## Strain along [010] under uniaxial stress required for a target maximum zone-centre phonon frequency without LO shift in WMo3 (Cmmm)

The question considered is which strain along [010] under uniaxial stress brings the maximum zone-centre phonon frequency without LO shift of WMo3 (Cmmm) to 252.72 cm⁻¹, with a tolerance of 0.40 cm⁻¹. It is answered by PET-OMAD-S calculations in UPET 0.3.1. The search is restricted to the computed settings, namely -4.5, -3, -1.5 and 0 %.

Starting at 0 %, the value obtained is 250.53 cm⁻¹. A value that is too low at the outermost setting leaves only one direction open. This was the outcome of the first run, and the search continued with −1.5 %, which gave 252.97 cm⁻¹. This value lies within the tolerance of the target, and the search stops after two runs.